**Density of ReMoO5 (Cc) as a function of pressure**

Goal: find the pressure at which the density of ReMoO5 (Cc) equals 7.48 g/cm³ to within 0.02 g/cm³. Method: PBE calculations in SIESTA. For this question, the set of allowed settings is fixed: 0, 2, 4 and 8 GPa.

The first run, at 0 GPa, gives 7.28 g/cm³. At this point the result is too low. It is known that pressure raises the density. Applying this, the next setting is 2 GPa, and the run gives 7.38 g/cm³. A straight line through the last two runs reaches the target at about 4.0 GPa. The nearest available setting is 4 GPa, and it gives 7.48 g/cm³. The result meets the target of 7.48 g/cm³ within the tolerance. The search stops here.